Finding the share of Pb replaced by Sn that gives Pb (fcc) the wanted lattice parameter a

We want the share of Pb replaced by Sn at which Pb (fcc) has a lattice parameter a of 4.87 Å, within 0.01 Å. The calculations for this are done with LDA in GPAW. The available settings are 0, 25, 50, 75 and 100 %, and runs can only be done at these values.

For a start, we try 50 %, which gives 4.78 Å. This value is below the target. With only one run, we cannot yet tell which direction helps, so we try 25 % next and get 4.83 Å.

A straight line through the last two runs reaches the target at about 5 %. The nearest setting available is 0 %, and it gives 4.87 Å. This result is within the tolerance, and we are done after three runs.